For Na2TiMoO6 (R3), the question is which biaxial strain in the (0001) plane yields an in-plane stress of -4.2 GPa, within 0.8 GPa. The answer is sought through PBEsol calculations performed with VASP. Only the settings -3, -1.5, +1.5 and +3 % are accessible to the calculations.

The run at -3 % returns -8.8 GPa.

At this stage the result is too low. It is known that more stretching needs more tensile stress. The search therefore moves to +1.5 %, where the value is 3.6 GPa.

The straight line through the previous two results meets the target at about -1.3 %. Taking the nearest available setting, -1.5 %, the value obtained is -4.1 GPa.

With this result inside the tolerance, the search stops.

The table below lists all runs described above, in the order in which they were carried out.

```
strain (%)  in-plane stress (GPa)
-3                           -8.8
1.5                           3.6
-1.5                         -4.1
```